## The band gap of crystals that contain boron: a screening for a specified value

This search aims to identify, among 15 crystals that contain boron, one whose band gap equals 2.7 eV within 0.1 eV. The band gap of each candidate is computed individually with rev-vdW-DF2 in Quantum ESPRESSO 7.5. The mean nearest-neighbour distance of each candidate is known from earlier calculations and is listed below.

| candidate | structure | mean nearest-neighbour distance (Å) |
|---|---|---|
| BN | P-6m2 | 1.4502 |
| AlBN2 | P-62m | 1.5592 |
| BP | wurtzite | 1.9620 |
| GaB5Sb3N3 | P-6m2 | 1.9857 |
| B3AsN2 | R32 | 1.5556 |
| BSb | P-6m2 | 2.1509 |
| B6AsN5 | P-6m2 | 1.5730 |
| GaB5As2N4 | P3m1 | 1.7554 |
| LiAuB2C2 | P-3m1 | 1.8883 |
| B2SbN | P-6m2 | 1.9305 |
| AlB3N4 | Pm | 1.5444 |
| AlB3N4 | C2/m | 1.4849 |
| AlIn2B3N6 | P3m1 | 1.8449 |
| BSe | P-3m1 | 1.8917 |
| AlB2Sb3 | Fmm2 | 2.2158 |

In earlier results for crystals that contain boron, the mean nearest-neighbour distances and band gaps mostly move in opposite directions: a larger mean nearest-neighbour distance goes with a smaller band gap. The search draws on this. The first calculation concerns B6AsN5. Its band gap comes out at 0.3 eV. Because the result lies below the target, the choice falls on a crystal with a smaller mean nearest-neighbour distance, namely BN (1.4502 Å). The calculated value is 4.3 eV. The straight line defined by the two most recent results reaches the target at a mean nearest-neighbour distance near 1.4993 Å. Accordingly, AlB3N4 (C2/m) is calculated next, its mean nearest-neighbour distance of 1.4849 Å being the closest among those left. The result is 2.8 eV. The crystal thus meets the target of 2.7 eV, and the search concludes.